The search covers 14 crystals that contain magnesium, with the goal of a minimum direct gap of 1.0 eV within 0.1 eV. One candidate at a time is calculated with revPBE, run in SIESTA 5.4.2. All crystals were first relaxed with PBE, and the calculations were then performed on the relaxed structures.

For all candidates, the mean atomic mass is known in advance, as shown below.

| candidate | structure | mean atomic mass (u) |
|---|---|---|
| MgHgC2O6 | R-3 | 34.49 |
| MgZnSn2O6 | R3 | 42.31 |
| MgPbSeS | R3m | 85.63 |
| MgGeO3 | C2/c | 28.99 |
| MgZnSi2O6 | R3 | 24.18 |
| MgZnGe2O6 | R3 | 33.09 |
| ScAlMgO4 | R3m | 22.89 |
| Mg3ZnSe4 | Cmmm | 56.77 |
| Mg4HfSiO8 | C2/m | 30.84 |
| Mg3ZnO4 | Cmmm | 25.29 |
| MgZn5Se3S3 | P3m1 | 57.02 |
| Mg3ZnS4 | Cmmm | 33.32 |
| MgCd5Se3S3 | P3m1 | 76.62 |
| Mg2CdO3 | Immm | 34.84 |

Previous work on crystals that contain magnesium indicates that a higher mean atomic mass usually accompanies a smaller minimum direct gap. This relation helps decide which candidate to try next.

We begin with Mg2CdO3, for which the calculation gives 2.3 eV.

The value is above the target. The next candidate therefore has a higher mean atomic mass: Mg3ZnSe4, at 56.77 u, gives 1.0 eV.

After two runs, the target is reached: Mg3ZnSe4 gives 1.0 eV, close enough to 1.0 eV.